Among 10 films that contain zinc, one with an ionisation energy of 5.93 eV, within 0.03 eV, is to be found. Candidates are calculated one by one with PBE+D3 in VASP. The atomic positions and cell shapes come from an earlier relaxation with PBEsol. Earlier calculations give the band gap of each candidate, listed in the table below.

| candidate | crystal structure | film | band gap (eV) |
|---|---|---|---|
| Zn3CdO4(11-20) | P3m1 | 8.2 Å | 0.999 |
| MgZnO2(11-20) | P3m1 | 9.8 Å | 2.110 |
| Zn2NCl(010) | Pna2_1 | 10.9 Å | 2.184 |
| HgZnTe2(11-20) | R3m | 4.4 Å | 1.674 |
| MgZnHgTe3(11-20) | P3m1 | 9.0 Å | 1.455 |
| ZnSnTeC(11-20) | R3m | 7.6 Å | 0.465 |
| Zn2CdHgS4(010) | Cm | 5.9 Å | 2.047 |
| ZnGeN2(11-20) | R3m | 9.5 Å | 0.301 |
| Zn2CdTe2Se(11-20) | P3m1 | 8.5 Å | 1.651 |
| ZnS(10-10) | wurtzite | 16.4 Å | 2.318 |

Among films that contain zinc, a larger band gap mostly goes with a higher ionisation energy, according to earlier results. This helps us choose the next candidate.

For the first candidate, Zn3CdO4(11-20), we obtain an ionisation energy of 5.85 eV. The value falls short, which points to a crystal with a larger band gap. For Zn2CdTe2Se(11-20) (band gap 1.651 eV) the calculation yields 5.34 eV. Contrary to the rule of thumb, Zn2CdTe2Se(11-20) takes us further from the target. Other factors besides the band gap must play a role, and we carry on. We are below the target, so we move to ZnS(10-10), with a larger band gap of 2.318 eV. Its result is 5.94 eV. Since this crystal meets the target, the search is finished after three runs.